This entry records the search for a crystal, among 13 films with (10-10) faces, with an ionisation energy of 6.554 eV, within 0.080 eV. The ionisation energy is calculated with r2SCAN in GPAW, one candidate at a time.

The table below shows the band gap of each candidate, as obtained in earlier calculations.

| candidate | crystal structure | film | band gap (eV) |
|---|---|---|---|
| CdPbSeS(10-10) | P6_3mc | 7.1 Å | 1.95 |
| ZnPbSeS(10-10) | P6_3mc | 6.8 Å | 2.28 |
| SiC(10-10) | P6_3mc | 5.3 Å, H-capped | 3.61 |
| AlP(10-10) | wurtzite | 16.7 Å | 2.15 |
| MgTe(10-10) | P6_422 | 10.3 Å | 2.39 |
| MgS(10-10) | wurtzite | 13.9 Å | 3.85 |
| SiGe(10-10) | wurtzite | 6.8 Å, H-capped | 1.28 |
| InSb(10-10) | wurtzite | 8.0 Å | 0.96 |
| BP(10-10) | wurtzite | 13.8 Å | 0.66 |
| Zr2HfS6(10-10) | P-3m1 | 8.1 Å | 1.57 |
| Sc2InN3(10-10) | P-3m1 | 8.4 Å | 0.39 |
| LiAgCl2(10-10) | R-3m | 7.5 Å | 2.74 |
| CdTe(10-10) | wurtzite | 15.9 Å | 1.55 |

Previous results for films with (10-10) faces suggest that the ionisation energy is mostly higher when the band gap is larger, and the candidates are chosen accordingly. MgTe(10-10) is taken as the starting candidate, and its ionisation energy is found to be 5.870 eV. Too low. The search turns to LiAgCl2(10-10), whose band gap of 2.74 eV is larger, and finds 6.582 eV. After two runs, LiAgCl2(10-10) is found to meet the 6.554 eV target, with a calculated value of 6.582 eV.